### Finding a crystal with a chosen substitution energy among arsenic-doped crystals that contain tellurium

Among 9 arsenic-doped crystals that contain tellurium, the aim is to find one whose substitution energy is 1.57 eV, within 0.04 eV. Each candidate is calculated in turn with r2SCAN using the unnamed code. Earlier calculations provide the change in volume per atom for all candidates, shown in the table.

| candidate | crystal structure | defect | change in volume (%) |
|---|---|---|---|
| In4CuAg3Te8 | P-4 | As-doped, cell of 32 atoms | −1.631 |
| ReMoTe2S2 | Imm2 | As-doped, cell of 24 atoms | 0.278 |
| MgHgTe2 | I-42d | As-doped, cell of 40 atoms | −1.133 |
| Sr5TeSe4 | I4/m | As-doped, cell of 40 atoms | 0.306 |
| HgTe | P3_221 | As-doped, cell of 24 atoms | −4.098 |
| Ga4SnSb2Te | I-42m | As-doped, cell of 32 atoms | −1.994 |
| BeTe | wurtzite | As-doped, cell of 36 atoms | −1.694 |
| ZnHg2Te3 | Cm | As-doped, cell of 24 atoms | −2.358 |
| Cu2HgSiTe4 | I-42m | As-doped, cell of 32 atoms | −1.581 |

In earlier results for arsenic-doped crystals that contain tellurium, change in volume per atom and substitution energy have mostly risen together, a larger change in volume per atom going with a higher substitution energy. This helps decide which candidate to try.

The first candidate is As-doped ZnHg2Te3, with a substitution energy of 0.96 eV.

Too low, so As-doped MgHgTe2 is tried next, with a larger change in volume per atom of −1.133 %. Its result is 1.56 eV.

With this result the target is met, and the search among the crystals is complete.